Finding the biaxial strain in the (001) plane that gives ZrHfTiN3 (Imm2) a set strain normal to the plane

The strain normal to the plane of ZrHfTiN3 (Imm2) depends on the biaxial strain in the (001) plane. We look for the setting that gives 1.19 %, within 0.10 %. Each run uses PET-MAD-S 1.6 in UPET 0.3.1. We restrict the search to the settings we can compute, which are -1.6, -0.8, +0.8 and +1.6 %.

We start at +1.6 %. The result is -1.06 %. Here a crystal that is stretched in a plane usually gets thinner across it. Our result is too low, so -0.8 % is the sensible next step. It yields 0.57 %.

We draw a straight line through the last two results. It hits the target near -1.71 %. We run at -1.6 %, the closest setting, and get 1.16 %. This meets the target of 1.19 %. The search ends.